Problem: 14 crystals of space group P2/m are candidates for a formation energy of -0.916 eV/atom, within 0.040 eV/atom. We calculate them one by one with PBE+D3(BJ) in GPAW 26.7.0. Each candidate's mean atomic mass is available from the start:

| candidate | mean atomic mass (u) |
|---|---|
| Hf2PtSnS8 | 77.27 |
| NbSnSe4 | 87.92 |
| TaAlTe4 | 119.72 |
| HfSn3Se8 | 97.20 |
| ZrHfTi2Se8 | 83.10 |
| HfTaSn2S8 | 71.11 |
| ZrTiSn2S8 | 52.75 |
| Sn2Te2SeS | 100.61 |
| Pt3SnSe6S2 | 103.49 |
| HfTaSe4 | 112.55 |
| TaGaSe4 | 94.43 |
| HfPtSe4 | 114.91 |
| MnPbI2Cl2 | 97.81 |
| TaNb3S8 | 59.68 |

For crystals of space group P2/m, earlier results show that those with a higher mean atomic mass mostly have a higher formation energy, so the choice follows mean atomic mass.

First, Sn2Te2SeS. Its formation energy comes out as -0.255 eV/atom.

This is too high, so a crystal with a lower mean atomic mass comes next: TaNb3S8, with a mean atomic mass of 59.68 u. It gives -1.152 eV/atom.

A straight line through the last two results puts the target at a mean atomic mass of about 70.45 u. Of the crystals left, HfTaSn2S8 comes nearest (71.11 u), and it gives -0.941 eV/atom.

This is the one looked for. It agrees with -0.916 eV/atom within the tolerance.